Problem: find the biaxial strain in the (110) plane for which the calculated volume per atom of V3Co (Pm-3n) lies within 0.03 Å³ of 12.05 Å³. Method: r2SCAN+rVV10, in the unnamed plane-wave code. Only the following settings are available for runs: -2, -1, 0, +1 and +2 %.

The run at 0 % comes first and gives 12.20 Å³. Because stretching a crystal usually gives it more volume, a result that is too high points toward -1 %. Running at -1 %, we obtain 12.05 Å³. This result is close enough to the target of 12.05 Å³, and we stop here after two runs.